The task is to find the share of In replaced by Ga at which InAs (rock salt) has a lattice parameter a of 5.67 Å, to within 0.02 Å, using calculations with HSE06 in VASP. Keep in mind that runs are available only at 0, 25, 50, 75 and 100 %, so the answer has to be one of these values.

Our first run is at 25 %, and it comes out at 5.60 Å. This is too low, and from a single run we cannot tell which way to go, so we make a second run at 75 %. It gives 5.43 Å. The linear estimate based on the last two runs is about 4 %. Since 0 % is the nearest setting we have, we run there and find 5.66 Å. The result is within the accepted tolerance, so we can stop.